## Which of the crystals that contain silicon has the wanted density of states near the Fermi level?

Our aim was to find a candidate among 8 crystals that contain silicon with a density of states near the Fermi level within 0.01 states/eV per atom of 0.20 states/eV per atom. The calculations were done one crystal at a time in GPAW with revPBE. The geometries were relaxed first, using r2SCAN, and then kept fixed for these calculations. For every candidate the mean atomic mass is already known, and we list it here.

| candidate | mean atomic mass (u) |
|---|---|
| HfTi3Si2Ge2 (Pm) | 65.44 |
| Ti2SiGe3 (Cm) | 56.95 |
| SiGe3Pb2 (Cm) | 110.06 |
| Si3Ge2PbC2 (P3m1) | 57.59 |
| TiSiGe (Fdd2) | 49.53 |
| PdPt3Si2Ge2 (Pm) | 111.64 |
| Pd6SiGe2 (P-6) | 90.21 |
| Si3Ge2PbC2 (Cmm2) | 57.59 |

Our choice was guided by earlier results for crystals that contain silicon, where those with a higher mean atomic mass mostly have a lower density of states near the Fermi level.

We started with Si3Ge2PbC2 (Cmm2), which gives 0.27 states/eV per atom. The result is too high. Pd6SiGe2, with a mean atomic mass of 90.21 u, is a candidate with a higher mean atomic mass, and it gives 0.22 states/eV per atom. Following a straight line through the last two points, the target should be at a mean atomic mass of roughly 103.26 u. SiGe3Pb2 (110.06 u) is the closest remaining candidate, and it gives 0.10 states/eV per atom. That is where we had to stop. Our results and the search rule point to a mean atomic mass somewhere between 90.21 u and 110.06 u, and none of the candidates left on the list sits in that range. Pd6SiGe2 came closest, with 0.22 states/eV per atom.